### Finding a wanted density among crystals that contain vanadium

We search 16 crystals that contain vanadium for a density of 7.0 g/cm³, within 0.2 g/cm³. Each candidate is calculated in turn with RPBE in SIESTA 5.4.2.

Known values of the mean atomic mass for all candidates:

| candidate | structure | mean atomic mass (u) |
|---|---|---|
| Nb2VN3 | P-6m2 | 46.5 |
| VMnO4 | Cmmm | 28.3 |
| TaVO5 | Pmn2_1 | 44.6 |
| ZrVSiGe | Pm | 60.7 |
| TaVO4 | P2_1/c | 49.3 |
| TaV2 | cubic Laves | 94.3 |
| VMoN2 | Imm2 | 43.7 |
| V2WGe6 | C222 | 80.2 |
| HfNbV2O8 | P2 | 41.8 |
| HfVO4 | P-4m2 | 48.9 |
| Ti2VMo2N5 | I4mm | 40.9 |
| TiVO4 | Cmmm | 27.1 |
| Ti3VSi8 | Pmm2 | 34.9 |
| Ti2Nb2VN5 | I4mm | 40.3 |
| NbVMo | I4mm | 79.9 |
| HfTiVN3 | P3m1 | 53.2 |

Earlier data on crystals that contain vanadium show a trend. A higher mean atomic mass mostly comes with a higher density. First candidate: Ti2Nb2VN5. Result: 6.6 g/cm³. To bring the value up, a crystal with a higher mean atomic mass is chosen. This is VMoN2 (43.7 u), which gives 7.6 g/cm³. The value is above the target, so we pick a lower mean atomic mass. Ti2VMo2N5 has 40.9 u and gives 6.9 g/cm³. This meets the target of 7.0 g/cm³. The search ends here.